This section determines the pressure that gives K5NaSe3 (P-62m) a volume per atom of 31.351 Å³, within 0.500 Å³, from PBE calculations in VASP 6.6.1. The available settings are limited to 0, 1.5, 3 and 6 GPa.

The first run, at 6 GPa, gives 27.934 Å³. We know that pressure lowers the volume per atom. As the present value is too low, the search continues with 1.5 GPa and obtains 33.748 Å³. A straight line through the last two runs reaches the target at about 3.4 GPa. The nearest available setting is 3 GPa, which gives 31.199 Å³. The search therefore ends after three runs, since the result falls within the tolerance.